Matching a wanted Young's modulus within crystals that contain germanium

This search goes through 10 crystals that contain germanium looking for a Young's modulus of 136.0 GPa, within 5.0 GPa. We run PET-OMAD-S in UPET on one candidate at a time. From previous calculations we know the volume per atom for every candidate. Here they are:

```
candidate	volume per atom (Å³)
SiGe4Sn8Pb3 (P3m1)	31.69
MgIn2GeN4 (I-4)	13.52
NaSrLiGeS4 (I-4)	21.67
GePb5C4 (P3m1)	20.53
GePb2C (R3m)	24.59
Si5Ge4Sn3 (P3m1)	24.17
Hf3WSi5Ge3 (P2)	15.66
Sc2GeTe2Se2 (P1)	25.47
PdPtGe2 (Pmc2_1)	16.00
ScVSiGe (P2_1)	15.55
```

Earlier results for crystals that contain germanium show that those with a larger volume per atom mostly have a lower Young's modulus. We use this to guide the choice.

The first candidate is Si5Ge4Sn3, and it gives 81.4 GPa. The value is too low, so we went for GePb5C4, which has a smaller volume per atom of 20.53 Å³. It gives 66.8 GPa. With GePb5C4, the value went the wrong way. So the volume per atom is only part of the picture, and we continue. To bring the value up to the target, we chose a crystal with a smaller volume per atom, namely ScVSiGe at 15.55 Å³. The result is 184.1 GPa. A straight line through the last two results puts the target at a volume per atom of about 17.59 Å³. Of the candidates left, PdPtGe2 comes closest, with 16.00 Å³, and it gives 136.2 GPa. So this is the crystal we were looking for, and the search ends after four runs.